We search 13 films that contain germanium for one with a minimum direct gap of 0.57 eV, within 0.09 eV, and calculate each candidate in turn with PBE in VASP 6.6.1. The following table gives the mean nearest-neighbour distance of the candidates, taken from earlier calculations.

| candidate | crystal structure | film | mean nearest-neighbour distance (Å) |
|---|---|---|---|
| SiGeO4(110) | I4_1md | 6.5 Å | 1.78 |
| GeSn2Te2Se(010) | P2_1/m | 8.7 Å | 2.81 |
| ZnGeP2(110) | I-42d | 7.8 Å | 2.32 |
| HfGeO4(100) | I-4m2 | 3.9 Å | 1.88 |
| MgGeN2(010) | Pna2_1 | 6.7 Å | 1.87 |
| CuAgGeSe3(010) | Cm | 8.2 Å | 2.41 |
| Ge4SnTe4S(11-20) | R3m | 8.4 Å | 2.72 |
| Ge3SO5(001) | – | 11 Å, S at the surface | 1.80 |
| MgGeO3(001) | C2/c | 5.1 Å | 1.80 |
| TiGeO4(010) | Cmmm | 6.5 Å | 1.86 |
| Ga2Ge2O7(001) | C2/c | 4.6 Å | 1.77 |
| Mg2Ge(111) | antifluorite | 3.7 Å | 2.73 |
| GeSnO4(001) | I4_1/a | 5.5 Å | 1.85 |

Earlier results for films that contain germanium show that those with a larger mean nearest-neighbour distance mostly have a smaller minimum direct gap. We use this to guide the choice.

First comes TiGeO4(010), with a result of 1.79 eV. Too high, so we pick CuAgGeSe3(010), with a larger mean nearest-neighbour distance of 2.41 Å, and get 0.60 eV. This is the crystal we look for, and no further candidates are needed.